Target volume per atom of Sc2GaInSe6 (R3): scan over biaxial strain in the (0001) plane

The task was to find the biaxial strain in the (0001) plane at which the volume per atom of Sc2GaInSe6 (R3) reached 23.910 Å³, within 0.040 Å³. This was answered with calculations using PBEsol in GPAW. The available settings were 0, +1, +2 and +3 %, and no runs were made at other values.

The first run, at 0 %, gave 23.590 Å³. Because stretching a crystal usually gives it more volume, a value that was too low pointed towards +1 %. The run at +1 % gave 23.810 Å³. Going further in the same direction, we ran the calculation at +3 % and obtained 24.241 Å³. The results at +1 % and +3 % bracketed the target. A run at +2 %, in between, gave 24.027 Å³. We found no available setting that gave 23.910 Å³ within the tolerance. The target fell between the results of the adjacent settings +1 % and +2 %, with +1 % the closer at 23.810 Å³. A linear estimate put the crossing near +1.5 %.